The search determines the biaxial strain in the (010) plane at which the volume per atom of GaInSbAs (Pmm2) reaches 27.20 Å³ to within 0.05 Å³, using PBEsol+D3(BJ) calculations in GPAW 26.7.0. Values exist only at -1.5, -0.75, 0, +0.75 and +1.5 %, with no intermediate settings.

Initially, at 0 %, the value is 27.44 Å³. The value so far is too high. Since stretching a crystal usually gives it more volume, the next run uses -0.75 %, which gives 27.18 Å³.

This is within the tolerance of the target, and the search ends. The exact target of 27.20 Å³ corresponds, by interpolation, to about -0.692 %.